The share of Ag replaced by K at which AgBr (rock salt) reaches a target mean nearest-neighbour distance

The aim of this experiment is to find the share of Ag replaced by K at which AgBr (rock salt) has a mean nearest-neighbour distance of 2.96 Å, with a tolerance of 0.02 Å. The runs use PBEsol in Quantum ESPRESSO. Calculations are available only at the following settings: 0, 25, 50, 75 and 100 %.

We begin at 0 %, which yields 2.84 Å.
At the outer end of the range, the first run fell short of the target. This leaves one direction open, and the protocol continues with 25 %. The value obtained there is 2.93 Å.
The last step was not yet far enough. The next setting, 50 %, lies beyond it and gives 3.02 Å.
The search ends without a match. Between 25 % and 50 % there is no further setting, and the target of 2.96 Å lies between their results. Neither is close enough. The nearer result belongs to 25 %, namely 2.93 Å. Interpolating linearly, the target would be reached at about 33 %.